Searching sheets that contain selenium for a target electron affinity

Among 12 sheets that contain selenium, we want one whose electron affinity comes to 4.035 eV, within 0.050 eV. Calculations run one candidate at a time with LDA in CP2K 2026.2. The crystal structures used here had been relaxed beforehand with PBE+D3(BJ). The table below lists the band gap for each candidate, taken from earlier calculations.

| candidate | form | band gap (eV) |
|---|---|---|
| In3TeSeS | single layer | 1.4 |
| GaSe | single layer | 1.9 |
| ZrSe2 | 2 layers | 0.2 |
| As2Se3 | 4 layers | 0.6 |
| GaSbTeSe2 | 2 layers | 0.2 |
| Sb2Se3 | single layer | 0.7 |
| BiSbTe2Se | 3 layers | 0.3 |
| Ga3SeS2 | 2 layers | 1.5 |
| ZnCd3Se4 | 2 layers | 1.3 |
| Mo2SeS3 | 2 layers | 1.1 |
| MoSe2 | 2 layers | 1.1 |
| Sc4Te3Se3 | 2 layers | 0.4 |

Past results for sheets that contain selenium point the way: a larger band gap has mostly come with a smaller electron affinity, and the choice follows from that.

The search begins with Sc4Te3Se3. Its electron affinity is 5.228 eV. The value lies above the target, and GaSe, whose band gap of 1.9 eV is larger, is tried next. The result is 4.056 eV. This crystal meets the requirement, which finishes the search after two runs.